The 10 candidates are crystals of space group C222_1, and the aim is a band gap of 3.59 eV within 0.20 eV. Calculations use r2SCAN in VASP 6.6.1, one candidate per run.

Values of volume per atom from earlier calculations are given for each candidate in the table below.

```
candidate,volume per atom (Å³)
AlGa2Sb3,29.10
AlIn2Sb3,33.16
SnO2,22.71
Hg3Te2Se,33.50
K4ZnP2,31.37
SiGeO4,14.34
SnPbF4,17.53
SiO2,14.94
CsCuBr3,31.38
Si3GeSnC5,11.67
```

Among crystals of space group C222_1, a larger volume per atom has mostly gone with a smaller band gap in earlier results. The choice is guided by this.

A first calculation, for SiO2, gives 6.33 eV.

To bring the result down, AlGa2Sb3 is calculated next, with a larger volume per atom of 29.10 Å³. It gives 0.85 eV.

The last two results, joined by a straight line, point to a volume per atom of about 22.02 Å³. Nearest among those left is SnO2 (22.71 Å³), which gives 2.78 eV.

A straight line through the last two points meets the target at a volume per atom of about 20.03 Å³. SnPbF4 is taken as nearest, at 17.53 Å³, and gives 3.55 eV.

The crystal sought has been found.